Question: at which biaxial strain in the (010) plane does the volume per atom of ZnCdSn4O10 (Amm2) reach 13.357 Å³, within 0.030 Å³? Calculations with LDA in CP2K answer it. Settings are limited to -2, -1, 0, +1 and +2 %.

At 0 %, the first run gives 13.246 Å³.

Stretching a crystal usually gives it more volume. With the current value too low, the next setting is +1 %, which yields 13.373 Å³. The target, 13.357 Å³, is reached within tolerance, so the search ends here after two runs.